Among 11 point defects in crystals that contain antimony, we looked for one with a change in volume per atom of 2.025 %, allowing 0.200 %, and evaluated the candidates one by one with r2SCAN in VASP 6.6.1. For each candidate the distance to the site's neighbours is already known from earlier calculations:

| candidate | crystal structure | defect | mean distance to neighbours (Å) |
|---|---|---|---|
| AlGaSbAs | R3m | Te-doped, cell of 28 atoms | 2.7081 |
| Tl3SbTe3 | R3m | 16.7% Zn | 3.8790 |
| GaBSb2 | R3m | 12.5% Ge | 2.3213 |
| LaSb2As3 | Amm2 | 16.7% Sn, +1.5% biaxial strain in the (10-10) plane | 3.0409 |
| YSb | zinc blende | La-doped, cell of 32 atoms | 3.1453 |
| Ga4In2Sb5As | Pm | 20% Sn | 2.7493 |
| In3SbAs2 | P3m1 | Si-doped, cell of 24 atoms | 2.5785 |
| Ga3In2Sb4As | Cm | 25% Ge | 2.6520 |
| AlSb | Pa-3 | Hg-doped, cell of 32 atoms | 2.8325 |
| Nb3Sb | Pm-3n | As-doped, cell of 32 atoms | 2.8971 |
| AlGa5Sb6 | P3m1 | Sn-doped, cell of 36 atoms | 2.6188 |

For point defects in crystals that contain antimony, earlier results show a larger change in volume per atom mostly where the distance to the site's neighbours is larger, so this trend guides the search. For GaBSb2 with 12.5% Ge, the first candidate, the change in volume per atom is −3.946 %. As this falls short of the target, we moved to Tl3SbTe3 with 16.7% Zn, a crystal with a larger distance to the site's neighbours (3.8790 Å), which gives 1.908 %. The result falls within the tolerance, so this is the crystal the search was looking for.